Search of sheets that contain iodine for a wanted ionisation energy

A crystal with an ionisation energy of 5.284 eV, within 0.050 eV, was sought among 11 sheets that contain iodine. The ionisation energy was calculated for one candidate after another with LDA in GPAW. The calculations were done on structures that had previously been relaxed with PBE+D3(BJ).

Earlier calculations have already provided the band gap of every candidate. These values are listed here:

```
candidate,form,band gap (eV)
BiSbI6,2 layers,2.027
MgHgI4,single layer,1.919
YBiI6,single layer,2.975
NbI2O,2 layers,0.603
LiInI2Br2,2 layers,1.451
TeI,single layer,0.633
CdI2,"turned 180°, I over a deeper I",2.316
PbI2,2 layers,2.318
MgZnI4,2 layers,1.854
Sb2SeSI2,2 layers,1.321
BiSbSe2I2,2 layers,1.320
```

For sheets that contain iodine, a larger band gap has been found in earlier results to go mostly with a higher ionisation energy. The choice was guided by this. The search was started with MgZnI4, which gave 6.383 eV. To bring the result down, NbI2O was taken next, as its band gap of 0.603 eV is smaller. It gave 5.273 eV. After two runs, NbI2O was found to meet the target, with 5.273 eV.